# Tuning the lattice parameter a of ReMoS4 (P-3m1) by adjusting the pressure

Which pressure gives ReMoS4 (P-3m1) a lattice parameter a of 3.1154 Å, within 0.0010 Å? To find out, we ran PBE+D3(BJ) calculations in GPAW at several settings. We were able to run the calculations at 0, 0.5, 1 and 2 GPa, and at no other settings.

The initial setting is 0 GPa, and it gives 3.1381 Å. With the value too high, the choice of the next setting follows from the fact that pressure usually shortens the lattice parameters. Accordingly, 0.5 GPa is tried next, and it yields 3.1320 Å.

Drawing a straight line through the two most recent points gives roughly 1.86 GPa for the target. The closest setting we can use is 2 GPa, and it yields 3.1155 Å. This is within the tolerance, and the search ends with three runs in total.

For reference, every run from the preceding steps is collected here in chronological order.

| pressure (GPa) | a (Å) |
|---|---|
| 0 | 3.1381 |
| 0.5 | 3.1320 |
| 2 | 3.1155 |